At what biaxial strain in the (001) plane does the density of AlGa3As2N2 (Cmm2) come to 5.269 g/cm³, within 0.004 g/cm³? The runs below, done with PBEsol in VASP, answer this. Keep in mind that we can run it at -1, -0.5, 0, +0.5 and +1 %, and at no other setting.

The first run was at -1 %, with a result of 5.342 g/cm³. The value so far is too high. Since stretching a crystal usually lowers its density, the next setting belongs on the side that corrects this, so I tried 0 %, which gives 5.300 g/cm³. That step went the right way but not far enough, so the next run was at +0.5 %, further on. It gave 5.279 g/cm³. Since the last step helped but didn't go far enough, I continued to +1 %. The result was 5.258 g/cm³. The two neighbouring settings +0.5 % and +1 % give results on either side of 5.269 g/cm³, and neither is within the tolerance. The better of them is +0.5 %, with 5.279 g/cm³. A straight line between the two results meets the target at about +0.74 %, which falls between the available settings.